Goal: find which of 8 crystals of space group R-3 comes to a band gap of 3.58 eV, within 0.10 eV. I ran PBE in FLEUR MaX-R8.1, one candidate after another. Before these calculations, the structures had been relaxed with r2SCAN. The candidates, with their known mean atomic mass:

```
candidate	mean atomic mass (u)
ZrTeH2O6	31.68
AlIn3O6	46.74
Sc3AlO6	25.78
Mg6TeSeO12	27.22
Mg6WTeO12	32.46
W6Mo	171.28
La2ScFeO6	47.46
HfTeH2O6	40.41
```

In earlier results for crystals of space group R-3, the band gap is mostly smaller when the mean atomic mass is higher. This trend guides the choice. The search starts at Sc3AlO6, whose band gap is 4.09 eV. Since the result is above the target, I picked HfTeH2O6, with a higher mean atomic mass of 40.41 u. Its result is 3.09 eV. A straight line through the last two results puts the target at a mean atomic mass of about 33.24 u. The nearest candidate left is Mg6WTeO12 (32.46 u), and it gives 3.54 eV. This is the crystal I was looking for, so the search ends here.